At what strain along [100] under uniaxial stress does the minimum direct gap of Hg6Si2O7 (C2/m) come to 1.668 eV, within 0.010 eV? Calculations with PBE+D3(BJ) in VASP 6.6.1 answer this. The computed data cover only the settings -1.6, -0.8, 0, +0.8 and +1.6 %.

Run one, at 0 %, gives 1.560 eV. The result falls short of the target, and a single run fixes no direction, so a trial at -0.8 % is made, giving 1.614 eV. A straight line through the last two runs reaches the target at about -1.60 %, and the nearest available setting, -1.6 %, gives 1.662 eV. The target of 1.668 eV is thus met within the tolerance.